For ZrNbPb2O6 (P4mm), the task is to tune the biaxial strain in the (001) plane until the density is 8.110 g/cm³ to within 0.010 g/cm³. The calculations were done with PBEsol in VASP. Runs are limited to -1.2, 0, +1.2 and +2.4 %, and no other settings are available.

The first run, at 0 %, gives 8.260 g/cm³.

The value so far is too high. Since stretching a crystal usually lowers its density, the next setting to try is +2.4 %, which gave 8.111 g/cm³. That sits within the tolerance of the target, so no further runs are needed. Total: two runs.